Among 11 films that contain oxygen, the goal is an electron affinity of 3.335 eV, within 0.200 eV. Candidates are calculated individually with SCAN using VASP 6.6.1. The atomic positions and cell shapes were taken from a prior PBEsol relaxation.

The band gap values below come from earlier calculations, one for each candidate.

```
candidate,crystal structure,film,band gap (eV)
RbNaLi2O2(100),Pmn2_1,3.4 Å,1.9
MgWO4(110),I4_1/amd,9.5 Å,4.3
BeO(11-20),wurtzite,5.4 Å,6.6
SiGeO4(110),I4_1md,6.5 Å,3.6
Na2ZnGeO4(110),C222_1,10.9 Å,3.2
Ga2CuAgO4(11-20),P-6m2,6.0 Å,0.7
ZrGeO4(100),Cmmm,13.1 Å,1.6
Zn2Te3O8(001),C2/c,11.5 Å,3.6
Pt3S2O(101),–,"9 Å, O at the surface",0.5
AlIn2Cu3O6(100),C2/m,14.1 Å,0.4
Mg4ZnO5(100),C2/m,17.2 Å,0.5
```

Earlier results for films that contain oxygen suggest that a larger band gap usually goes with a smaller electron affinity, and we use that to guide the choice.

1. The first candidate, Mg4ZnO5(100), gives 3.918 eV.
2. Since the result is too high, I moved to a crystal with a larger band gap, namely Ga2CuAgO4(11-20) (0.7 eV), which gives 4.202 eV.
3. For Ga2CuAgO4(11-20) the result moved away from the target, which shows that the band gap alone is not a reliable guide. Since the result is too high, I moved to a crystal with a larger band gap, namely ZrGeO4(100) (1.6 eV), which gives 6.595 eV.
4. With ZrGeO4(100) the value went the wrong way, contrary to the expected trend. The band gap clearly does not determine everything. Since the result is too high, I moved to a crystal with a larger band gap, namely MgWO4(110) (4.3 eV), which gives 3.297 eV.

This crystal matches the target within tolerance, which ends the search.